We want to find the biaxial strain in the (100) plane at which In3Se2S (Cm) has a band gap of 0.276 eV, to within 0.004 eV, using LDA in CP2K. Runs are only possible at the following settings: -1, 0, +1 and +2 %.

The search begins at 0 %, where the value is 0.336 eV. Since the value is too high and one point alone gives no direction, we try +2 % next, which yields 0.277 eV. This meets the tolerance, and the search is finished.